For ReTeS (R3m) we ask which biaxial strain in the (0001) plane gives a Fermi velocity of 2.574 ×10⁵ m/s within 0.030 ×10⁵ m/s. The answer comes from a series of r2SCAN+rVV10 calculations carried out in VASP. The crystal structures were relaxed beforehand with a different method, r2SCAN+D3(BJ). Only -1, 0, +1 and +2 % can be chosen as settings for a run.

At -1 %, the starting point, the result is 3.161 ×10⁵ m/s. With the first run at one end of the range giving too high a value, the search can only continue toward the other end. The next step is 0 %, which yields 3.112 ×10⁵ m/s. Right direction, not yet far enough. Going on to +2 % gives 2.589 ×10⁵ m/s. That is within the tolerance, and the search ends here.

The table below lists every run described above, in the order in which it was made.

| strain (%) | mean Fermi velocity (×10⁵ m/s) |
|---|---|
| -1 | 3.161 |
| 0 | 3.112 |
| 2 | 2.589 |